Here the task is to find which biaxial strain in the (0001) plane gives WS2 (R3m) a density of 7.69 g/cm³, within 0.03 g/cm³, and PET-MAD-S 1.6+D3(BJ) calculations in UPET do the work. Now, runs can be done at -2.4, -1.2, 0, +1.2 and +2.4 %, but not at any other setting.

Our opening run at +1.2 % yields 7.53 g/cm³. What we have so far is too low. Physics helps here: stretching a crystal usually lowers its density. Following that, the next setting is -1.2 %, and it gives 7.84 g/cm³. A straight line through the last two runs reaches the target at about 0.0 %. The nearest setting we can use is 0 %, and it gives 7.68 g/cm³. That is within the tolerance of the target, so the search stops here.

If you want the whole sequence at a glance, every run so far is in the table below, in the order it was made.

| strain (%) | density (g/cm³) |
|---|---|
| 1.2 | 7.53 |
| -1.2 | 7.84 |
| 0 | 7.68 |